The question here is at which pressure the density of CaZrO3 (cubic perovskite) reaches 4.352 g/cm³, within 0.007 g/cm³. It is answered with rSCAN calculations in VASP. For this question the available runs cover 0, 1.5, 3 and 6 GPa only.

Starting at 3 GPa, the calculation gives 4.368 g/cm³. The value so far is too high, and since pressure raises the density, the next setting to try is 0 GPa, which gives 4.294 g/cm³.

As the target sits between the results at 0 GPa and 3 GPa, the next calculation uses 1.5 GPa from within that range, with the result 4.332 g/cm³. Although 1.5 GPa and 3 GPa are adjacent settings whose results enclose the target of 4.352 g/cm³, neither falls within the tolerance, so the search finds no match. Of the two, 3 GPa comes closest at 4.368 g/cm³. A linear interpolation between them suggests the target would be reached near 2.3 GPa.